Crystals of space group P4/mmm with a given maximum zone-centre phonon frequency without LO shift

The search seeks, among 13 crystals of space group P4/mmm, one with a maximum zone-centre phonon frequency without LO shift of 689.0 cm⁻¹ to within 20.0 cm⁻¹, calculating each candidate in turn with PET-OMat-S in UPET. Earlier calculations provide the mean nearest-neighbour distance for every candidate, as shown below.

```
candidate	mean nearest-neighbour distance (Å)
Fe6CoPt	2.500
Al2Cu	2.512
TiNiSi2	2.598
Zn4Ni5Si	2.470
Mn2CoNi	2.493
Al3Ni12Hg	2.510
Mn3Fe2Ni5	2.493
HfTiGe2	2.663
Rh2WMo	2.752
Na4BN2Cl	2.087
MnNi3Pt2	2.574
TiNi2W	2.658
ReW3	2.744
```

The choice is guided by earlier results for crystals of space group P4/mmm, in which the maximum zone-centre phonon frequency without LO shift is mostly lower where the mean nearest-neighbour distance is larger. For ReW3, the first candidate, the maximum zone-centre phonon frequency without LO shift comes out as 201.1 cm⁻¹. Too low, so the search turns to a smaller mean nearest-neighbour distance, choosing Zn4Ni5Si (2.470 Å), which gives 343.4 cm⁻¹. Since the value is too low, Na4BN2Cl follows, with its smaller mean nearest-neighbour distance of 2.087 Å. The result is 1603.5 cm⁻¹. No untried candidate has a mean nearest-neighbour distance between 2.087 Å and 2.470 Å, the interval in which the sought crystal is expected to lie according to the results so far and the rule guiding the search. The search therefore closed with Zn4Ni5Si as the closest case, at 343.4 cm⁻¹.